## Tuning the mean nearest-neighbour distance of Ga6PN5 (P31m) by biaxial strain in the (0001) plane

We search for the biaxial strain in the (0001) plane that brings the mean nearest-neighbour distance of Ga6PN5 (P31m) to 1.9824 Å, with a tolerance of 0.0006 Å. Each run uses PBEsol in the unnamed plane-wave code. The calculations can be set up for the following settings and no others: 0, +0.5, +1 and +1.5 %.

Starting at +0.5 % gives 1.9865 Å.
So far the result is too high. We know that stretching a crystal usually moves its atoms apart. This points to 0 % as the next setting, which gives 1.9824 Å.
The value is close enough to the target, so the search ends after two runs.